## A target maximum atomic spin moment among films with (001) faces that contain nickel

Of 11 films with (001) faces that contain nickel, one is sought whose maximum atomic spin moment is 3.08 μB, within 0.10 μB. Runs use r2SCAN in VASP 6.6.1, one candidate after another. Crystal structures were relaxed with PBEsol before these calculations.

Each candidate has a known density of states near the Fermi level from earlier calculations. They are as follows.

```
candidate,crystal structure,film,DOS within 0.2 eV of the Fermi level (states/eV per atom)
NiCu(001),C2/m,11.5 Å,0.96
FeNi2Ru(001),–,"9 Å, Ru at the surface",0.76
MnFeNi2(001),–,"8 Å, Mn at the surface",0.62
Ni(001),fcc,12.1 Å,1.26
NiPd3(001),C2/c,4.4 Å,0.78
FeNi2(001),P2/m,12.1 Å,0.83
NiPd(001),–,"9 Å, Pd at the surface",0.87
Co2Ni2CuPt(001),–,"10 Å, Cu at the surface",0.77
FeCo2Ni2Pt(001),–,"10 Å, Fe at the surface",0.85
FeNi(001),–,"8 Å, Fe at the surface",0.66
Fe3NiB4(001),–,"8 Å, Ni at the surface",0.39
```

Earlier results suggest a rule for films with (001) faces that contain nickel. Those with a higher density of states near the Fermi level mostly show a smaller maximum atomic spin moment, and the next candidate is picked accordingly. The search starts with Ni(001), whose maximum atomic spin moment comes out at 0.80 μB. That is too low, so next comes a crystal with a lower density of states near the Fermi level: FeNi2(001), at 0.83 states/eV per atom. It gives 3.12 μB. This is the crystal in question, and the search ends.